For TaNbO5 (Pm), the aim is a minimum direct gap of 4.499 eV, within 0.010 eV, and the strain along [100] under uniaxial stress needed for it is sought through calculations with HSE06@PBE in GPAW 26.7.0. The crystal structures had been relaxed with PBEsol before these calculations. Runs could be performed at -1, 0, +1 and +2 % and at no other settings.

A first calculation at 0 % gives 4.310 eV.

A second run at +2 % is needed, because the value is too low and one run does not reveal which way to move. It gives 4.500 eV. The result falls within the tolerance, which concluded the search.